One at a time, 8 crystals that contain silicon are calculated with MACE-MPA-0+D3(BJ) in MACE 0.3.16 until one shows a shear modulus of 16.8 GPa, within 3.0 GPa. For each candidate, earlier calculations give the volume per atom shown in the table.

| candidate | structure | volume per atom (Å³) |
|---|---|---|
| Mg2TiSiO6 | Cm | 9.9 |
| Rb2Ag2SiGeO6 | C2 | 16.2 |
| CdAg2SiTe4 | I-42m | 31.1 |
| SiS2 | P4_2/nmc | 20.4 |
| La2Si2O7 | Fd-3m | 11.3 |
| Si3CO8 | C2 | 11.6 |
| SiSnC2 | P-4m2 | 13.0 |
| CaLiSiHO4 | P2_1 | 10.8 |

For crystals that contain silicon, earlier results indicate that the shear modulus is mostly lower where the volume per atom is larger. The search uses this as a guide.

First comes CaLiSiHO4, with a shear modulus of 51.8 GPa. That is too high, so a crystal with a larger volume per atom comes next: Rb2Ag2SiGeO6, whose volume per atom is 16.2 Å³. It gives 18.5 GPa. The crystal thus meets the target within the tolerance, and the search ended.